Calculations with MACE-MPA-0, done in MACE 0.3.16, are used to find the thickness of a film with (10-10) faces at which the mean nearest-neighbour distance of TiCoSi (P-62m) comes to 2.4079 Å, within a tolerance of 0.0007 Å. For reference, the available settings are 5.2, 10.3, 15.5 and 20.6 Å, and no others.

A first run is made at 20.6 Å. The result is 2.4114 Å. A value above the target at the outermost setting leaves settings on one side only. The next, 15.5 Å, yields 2.4092 Å.

The last step went the right way but not far enough, so the next run is at 10.3 Å, further on. It gives 2.4075 Å. With this, the target of 2.4079 Å is reached within the tolerance, and no further runs are needed.